**Finding the pressure that gives AlGe2SbTe5 (P3m1) a chosen lattice parameter a**

We want to know at which pressure the lattice parameter a of AlGe2SbTe5 (P3m1) reaches 4.21 Å, within 0.01 Å. We answer this with rVV10 calculations in Quantum ESPRESSO. Runs are available at 0, 1.5, 3 and 6 GPa and at no other settings.

A first calculation at 0 GPa returns 4.26 Å.
The value obtained so far is too high. Since pressure usually shortens the lattice parameters, the next run uses 1.5 GPa, which gives 4.22 Å.
The result is close enough to the target of 4.21 Å, and no further runs are needed.